A scan over the share of Ga replaced by Al to reach a wanted formation energy for Ga3Tl3TeSe5 (Cm)

Our aim is a formation energy of -0.3166 eV/atom for Ga3Tl3TeSe5 (Cm), within 0.0040 eV/atom. The setting to vary is the share of Ga replaced by Al, and each run is a PBE+D3(BJ) calculation in the unnamed code. Runs can be done at 0, 33.3, 66.7 and 100 %, but not at any setting in between or beyond.

The search begins at 100 %, with a result of -0.3981 eV/atom. Starting at one end of the range gave a value below what we want. From here the search can only go one way, so we try 66.7 %. The result is -0.3820 eV/atom. The last step went the right way but not far enough, so the next run is at 0 %, further on. It gives -0.3170 eV/atom. That meets the target of -0.3166 eV/atom. The search is complete after three runs.